The task is to identify, from 12 crystals that contain silicon, a crystal whose band gap equals 5.40 eV within 0.20 eV. I proceed candidate by candidate, calculating the band gap with LDA in ABINIT. The atomic positions and cell shapes are those obtained by an earlier relaxation with PBEsol. The following table shows the mean atomic mass for each candidate, known in advance.

| candidate | structure | mean atomic mass (u) |
|---|---|---|
| TiSi | Pnma | 37.98 |
| ZrSiO4 | I4_1/amd | 30.55 |
| TiSiO4 | Cmmm | 23.32 |
| SiO2 | P6_322 | 20.03 |
| SiO2 | rutile | 20.03 |
| ZrSi3Ge2N8 | C2 | 30.91 |
| HfSiSe | P4/nmm | 95.18 |
| CoNiSi | half-Heusler | 48.57 |
| SiGeSn2 | P3m1 | 84.53 |
| HfCrSiC | R3m | 67.65 |
| Si3Ge2SnN8 | C2 | 32.88 |
| TiNiSi | half-Heusler | 44.88 |

To choose among the candidates, I rely on a trend seen in earlier results for crystals that contain silicon: where the mean atomic mass is higher, the band gap is mostly smaller. A first calculation, for ZrSiO4, gives 4.67 eV. This is too low, so I turned to a crystal with a lower mean atomic mass: TiSiO4, whose mean atomic mass is 23.32 u. It gives 1.03 eV. The result for TiSiO4 does not follow the rule of thumb and lies further from the target. The mean atomic mass is therefore not the only factor, and I continue. Since the value falls short of the target, the next candidate should have a lower mean atomic mass. I chose SiO2 (P6_322) (20.03 u) and obtained 5.35 eV. I stop here, since this crystal meets the target of 5.40 eV.